The question here is which share of In replaced by Al gives GaInAs2 (R3m) a lattice parameter b of 4.0659 Å, within 0.0080 Å. We calculate the lattice parameter b with MACE-MPA-0+D3(BJ), using MACE. Our runs are limited to the settings 0, 33.3, 66.7 and 100 %.

We begin with a run at 33.3 %, which gives 4.1211 Å.

This is too high, and one run does not show which way to move, so we make a second run at 0 %. It gives 4.1785 Å.

A straight line through the last two runs reaches the target at about 65 %. The nearest available setting is 66.7 %, which gives 4.0664 Å.

The result falls within the tolerance, so no further run is needed.